The aim was a band gap of 3.74 eV for Si2GeN4 (P2_1/m), within 0.01 eV, by varying the biaxial strain in the (010) plane. Calculations used PBEsol in VASP. Only -1, -0.5, 0, +0.5 and +1 % are available as settings for the runs.

The run at 0 % gives 3.65 eV. This is too low. To find the direction, we made a second run at -0.5 %, which gives 3.70 eV. A straight line through the last two runs points to about -0.90 %. The run at -1 %, the nearest setting, gives 3.74 eV. The target was 3.74 eV, and this result is within the tolerance. The search ended after three runs.